### Tuning the change in volume per atom of Cd3Ni4Ge3 (P2/m) by varying the pressure

For Cd3Ni4Ge3 (P2/m), the pressure was varied to bring the change in volume per atom to −4.11 %, within 0.40 %. Each run was a PET-OMat-S calculation in UPET. Runs were possible only at the settings 5, 10, 15 and 20 GPa, so the calculations were limited to these values.

The first run, at 20 GPa, gave −12.91 %. With the first result too low at the outermost setting, only one direction was left to search. I then ran 10 GPa, and it gave −7.78 %. A linear estimate based on the last two runs gave about 2.8 GPa. The run at the nearest available setting, 5 GPa, gave −4.38 %. This was within the tolerance of the target, so the search ended.

The following table summarises the runs described above in the order in which they were performed.

```
pressure (GPa)  change in volume (%)
20                            −12.91
10                             −7.78
5                              −4.38
```